Among 13 crystals of space group F-43m, we seek one whose Debye temperature is 361 K, to within 20 K. Runs in SevenNet with SevenNet-0 give the Debye temperature candidate by candidate. Earlier calculations give the mean nearest-neighbour distance of each candidate:

| candidate | mean nearest-neighbour distance (Å) |
|---|---|
| SnSiO4 | 1.67 |
| TiNbRuMo | 2.74 |
| TiSiO4 | 1.66 |
| MgSc4ZnO8 | 2.07 |
| Li4NiF7 | 1.88 |
| BaNaHfNbO6 | 2.21 |
| TaNbW2 | 2.81 |
| MgZnGa4O8 | 2.00 |
| LiCoIrSi | 2.47 |
| NaMg4Sc | 3.16 |
| Mg4SiSnO8 | 1.89 |
| TiNbAlMo | 2.77 |
| ZnAl4CuO8 | 1.94 |

The choice follows a trend seen in earlier results for crystals of space group F-43m. Those with a larger mean nearest-neighbour distance mostly have a lower Debye temperature.

The candidate TiNbRuMo goes first and gives 245 K.

The result stays under the target. The next candidate, LiCoIrSi, has a smaller mean nearest-neighbour distance (2.47 Å) and gives 351 K.

This is the crystal sought. The search takes two runs in all.